For GaS (single layer), the biaxial strain in its plane yielding a minimum direct gap of 2.032 eV to within 0.040 eV is sought. PBE calculations with GPAW 26.7.0 are used for this purpose. Only the settings -1.2, 0, +1.2 and +2.4 % were accessible to the calculations.

The first run, at -1.2 %, gives 2.601 eV. The value from the first run at an extreme setting was found to be too high, which left settings on one side only. +1.2 % was taken next and gave 2.023 eV. The target of 2.032 eV is thus met within the tolerance, and no further runs were required.